Searching crystals that contain titanium for a target density

We screened 15 crystals that contain titanium for a density of 8.345 g/cm³, within 0.200 g/cm³, by calculating one candidate at a time with revPBE in SIESTA. The previously known mean atomic mass of the candidates is tabulated below.

| candidate | mean atomic mass (u) |
|---|---|
| HfTi3Si4 (Pm) | 54 |
| Ba2SrTi3O9 (P4mm) | 43 |
| BaTi3Pb2O9 (Cmmm) | 56 |
| ZrTi2TaN4 (P4mm) | 53 |
| Ti3TaSi4 (Pmmm) | 55 |
| BaSrTi2O6 (Amm2) | 42 |
| Ti2NiS4 (C2/m) | 40 |
| MgTiAl2O6 (R-3) | 22 |
| TiSnPb2O6 (P4/mmm) | 68 |
| Ti3AlC2 (P6_3/mmc) | 32 |
| TiAlCoIr (Pmmm) | 82 |
| TiNiSi2 (P4/mmm) | 41 |
| Ba2ZrTiO6 (Fm-3m) | 51 |
| BaCaTi2O6 (Cmcm) | 37 |
| Ba2TiNbO6 (P4/mmm) | 51 |

Candidates were chosen according to earlier findings for crystals that contain titanium, in which a higher mean atomic mass mostly accompanied a higher density. The search started with BaSrTi2O6 and obtained 5.223 g/cm³. The result fell short of the target, so a candidate with a higher mean atomic mass was calculated next. For TiSnPb2O6, with 68 u, the result was 8.233 g/cm³. The result met the target of 8.345 g/cm³ within the tolerance, and this crystal was taken as the one sought.